Which of these 10 crystals that contain silicon has a band gap of 3.941 eV, within 0.200 eV? The band gap is calculated with PBEsol in GPAW, one candidate at a time.

Here are the candidates together with their mean nearest-neighbour distance, as found in earlier calculations.

```
candidate      structure  mean nearest-neighbour distance (Å)
Ti2ZnCuSi4         P-4m2                                 2.52
ZrSi3Ge2N8          R-3m                                 1.91
TiSi3O8             P3m1                                 1.64
Hf4SiGeSn2O16      P-4m2                                 1.87
Ag4SiGeSb4          Amm2                                 2.64
Sr3SiS              P3m1                                 3.02
Mo2Si             I4/mcm                                 2.51
WSiSn2O8             R3m                                 1.76
NbSi2             P6_222                                 2.57
Si3Ge2Sn            Imm2                                 2.43
```

In earlier results for crystals that contain silicon, the ones with a larger mean nearest-neighbour distance mostly had a smaller band gap. This serves as a guide for the search. A first calculation for Mo2Si yields a band gap of 0.000 eV. Too low. Moving to a smaller mean nearest-neighbour distance, the next choice is TiSi3O8 (1.64 Å), which yields 4.301 eV. The last two results, joined by a straight line, suggest a mean nearest-neighbour distance of about 1.71 Å. Next is therefore WSiSn2O8, at 1.76 Å, the nearest remaining candidate, giving 1.719 eV. After three runs, the search ends without a match. The results so far and the rule that guided the search point to a mean nearest-neighbour distance between 1.64 Å and 1.76 Å, but none of the untried candidates falls in that range. The closest result was that of TiSi3O8, at 4.301 eV.